### Choosing the biaxial strain in the (001) plane at which Al3Cu2Ir (Cmmm) attains a required density

For Al3Cu2Ir (Cmmm), which biaxial strain in the (001) plane gives a density of 8.179 g/cm³, within 0.010 g/cm³? We answer this with calculations in VASP, using r2SCAN. A run may be requested at 0, +1.2, +2.4 and +3.6 %, but not at any other setting.

A first calculation at 0 % yields 8.465 g/cm³. The value so far is too high. Since stretching a crystal usually lowers its density, the next setting to try is +1.2 %, which gives 8.381 g/cm³. A straight line through the last two runs reaches the target at about +4.1 %. The nearest available setting is +3.6 %, which gives 8.175 g/cm³. Since this is close enough to 8.179 g/cm³, the search ends at this point.